The goal is to find which of 8 gallium-doped crystals that contain germanium has a substitution energy of −0.31 eV, within 0.05 eV. The substitution energy is calculated with PBE in VASP 6.6.1, one candidate at a time. Earlier calculations provide the distance to the site's neighbours of all candidates. These values are listed below.

```
candidate  crystal structure                      defect  mean distance to neighbours (Å)
Si2GeC                  P3m1  Ga-doped, cell of 36 atoms                             2.23
Si3GeC2                I-4m2  Ga-doped, cell of 30 atoms                             2.09
WMoSi3Ge                P4mm  Ga-doped, cell of 24 atoms                             2.69
Si5Ge3C2                 R3m  Ga-doped, cell of 30 atoms                             2.36
Si3GeO8                 Cmmm  Ga-doped, cell of 24 atoms                             1.95
Si9Ge                     Cm  Ga-doped, cell of 30 atoms                             2.41
SiGe2SnO8               Cmm2  Ga-doped, cell of 24 atoms                             1.99
Si14GeSn               P-42m  Ga-doped, cell of 32 atoms                             2.44
```

Among gallium-doped crystals that contain germanium, a larger distance to the site's neighbours mostly goes with a lower substitution energy. This is known from earlier results. It helps us choose the next candidate.

I started with Ga-doped SiGe2SnO8. The calculation gives 0.84 eV. This is too high. The next choice is Ga-doped Si2GeC, which has a larger distance to the site's neighbours of 2.23 Å. Its result is −1.19 eV. A straight line through the last two results puts the target at a distance to the site's neighbours of about 2.13 Å. Of the remaining candidates, Ga-doped Si3GeC2 comes nearest, with 2.09 Å. It gives −0.08 eV. After three runs, no matching crystal was found. The search rule and the earlier results set the expected distance to the site's neighbours between 2.09 Å and 2.23 Å. However, no untried candidate has a distance to the site's neighbours in this interval. The nearest result belongs to Ga-doped Si3GeC2, with a value of −0.08 eV.